Finding the pressure that gives YScO3 (R-3c) a target mean nearest-neighbour distance

Using MACE at the MACE-MPA-0 level, we search for the pressure that brings the mean nearest-neighbour distance of YScO3 (R-3c) to 2.101 Å within 0.001 Å. Within this study, simulations are restricted to 0, 1.5, 3, 4.5 and 6 GPa.

Initially, at 0 GPa, the value is 2.118 Å. The value so far is too high. Since pressure usually brings the atoms closer together, the next run uses 3 GPa and gives 2.105 Å. The linear estimate from the last two runs is about 3.9 GPa. At 4.5 GPa, nearest to it, the result is 2.099 Å. Since neither 3 GPa nor 4.5 GPa gives a result within the tolerance, no setting is found, even though these neighbours bracket the target of 2.101 Å. The closest is 4.5 GPa, at 2.099 Å. By linear interpolation, the target corresponds to about 4.0 GPa.